Task: find the number of layers at which the band gap of MoTe2 (P6_3/mmc) reaches 1.12 eV, within 0.02 eV. Calculations use rev-vdW-DF2 in Quantum ESPRESSO. The available settings are limited to 1, 2, 3 and 4 layers, and no runs are possible in between.

Starting at 4 layers, the result is 0.77 eV. With 3 layers, the next run gives 0.84 eV. This follows from the first run, which used the outermost setting and returned a value that was too low, so only one side of the range was left to search. Not far enough yet. At 1 layer, further along, the value is 1.13 eV. That meets the target of 1.12 eV within the set tolerance, so no further runs are needed.

For reference, the following table gives every run made so far, in chronological order.

| layers | band gap (eV) |
|---|---|
| 4 | 0.77 |
| 3 | 0.84 |
| 1 | 1.13 |